The pressure that gives NbAlO4 (P-4m2) a chosen band gap

Runs with HSE06@PBE in GPAW search for the pressure that brings the band gap of NbAlO4 (P-4m2) to 4.24 eV, within 0.01 eV. These calculations used structures already relaxed with PBE. The available settings are 0, 2, 4, 6 and 8 GPa, and nothing in between can be run.

Starting at 4 GPa yields 4.29 eV. The value exceeds the target. To find the direction, a second run is made at 8 GPa. Result: 4.34 eV.

A straight line through the last two runs reaches the target near 0.0 GPa. The nearest available setting is 0 GPa, which gives 4.24 eV. Here the search ends, since the result is within the tolerance.